The question was which of 9 crystals that contain sulfur came to a band gap of 2.2 eV, within 0.1 eV. Candidates were calculated one after the other with BLYP in VASP 6.6.1. The table below records the volume per atom of the candidates, taken from earlier calculations.

| candidate | structure | volume per atom (Å³) |
|---|---|---|
| Be4Se3S | P-43m | 17.22 |
| MgScS2I | I-4m2 | 28.38 |
| Be2SeS | P-4m2 | 16.43 |
| Mg4TeSe2S | Cm | 28.44 |
| BeS | zinc blende | 14.93 |
| ZnS | zinc blende | 21.28 |
| Be4SeS3 | P-43m | 15.67 |
| Mg4CdS5 | R3m | 24.42 |
| ZrIn2S2N2 | P-6m2 | 19.07 |

The next candidate was chosen using earlier results for crystals that contain sulfur, in which a larger volume per atom mostly came with a smaller band gap.

First candidate: MgScS2I. Its band gap came out as 2.0 eV.

To bring the value up toward the target, a smaller volume per atom was tried: Mg4CdS5, at 24.42 Å³, which gave 2.2 eV.

That matched the target of 2.2 eV within the tolerance, and the search among crystals stopped here.